The task is to find the pressure at which the density of Cs2SrV4O12 (P4/mmm) reaches 3.75 g/cm³, within 0.02 g/cm³, using PBE calculations in SIESTA. Runs are possible at 0, 1.5, 3 and 6 GPa only, so the answer has to be one of these settings.

At 1.5 GPa, the first run yields 3.52 g/cm³. It is known that pressure raises the density. With the current value too low, this points to 3 GPa, and the result there is 3.61 g/cm³. Drawing a straight line through the last two results puts the target at about 5.3 GPa. Of the available settings, 6 GPa is nearest, and it gives 3.76 g/cm³. That result lies close enough to 3.75 g/cm³, so no further run is needed.